## Finding the share of Ba replaced by Sr at which BaO (NiAs type) reaches a target maximum zone-centre vibration frequency

Goal: find the share of Ba replaced by Sr that gives BaO (NiAs type) a maximum zone-centre vibration frequency of 478.86 cm⁻¹, to within 2.00 cm⁻¹. Method: r2SCAN in the unnamed plane-wave code. Runs are possible only at 0, 33.3, 66.7, 83.3 and 100 %.

The search begins at 83.3 %, where the value is 473.48 cm⁻¹.

That is below the target. A single run cannot tell the direction, so we also try 33.3 %. It gives 449.47 cm⁻¹.

The last two runs define a straight line. It meets the target at roughly 95 %. At 100 %, the nearest setting, we get 479.86 cm⁻¹.

The target of 478.86 cm⁻¹ is met at 100 %, with 479.86 cm⁻¹.

All runs so far are collected in the table below, in order.

| share replaced (%) | max. vibration at Γ (cm⁻¹) |
|---|---|
| 83.3 | 473.48 |
| 33.3 | 449.47 |
| 100 | 479.86 |